Our question concerns SiC (zinc blende): which biaxial strain in the (001) plane yields an in-plane stress of -87.894 GPa within 5.000 GPa? We proceed by running Tersoff calculations in LAMMPS. Calculations are available only at -2.4, -1.2, +1.2 and +2.4 %, so the answer has to be one of these settings.

A first calculation at -1.2 % yields -6.121 GPa. The value so far is too high. Since more stretching needs more tensile stress, the next setting to try is -2.4 %, which gives -85.243 GPa. Since this is within the tolerance of the target value, the search is complete after two runs.